The question for this part of the work was at what strain along [001] under uniaxial stress the volume per atom of Al4Ni3Cu (P4/mmm) comes to 12.324 Å³, within 0.006 Å³. We answered it with PET-OMat-S calculations in UPET. The calculations could only be carried out at -1.5, 0, +1.5 and +3 %, so the answer has to be read from these settings.

Our starting point was +1.5 %, where the calculation gave 12.309 Å³.

The value obtained so far was too low, and since stretching a crystal usually gives it more volume, the search moved to +3 %, which gave 12.341 Å³. The search ended without a setting that meets the tolerance. The target of 12.324 Å³ lies between the results for the neighbouring settings +1.5 % and +3 %, but neither comes close enough, and the nearer of the two is +1.5 % with 12.309 Å³. A straight line between the two results reaches the target at about +2.2 %.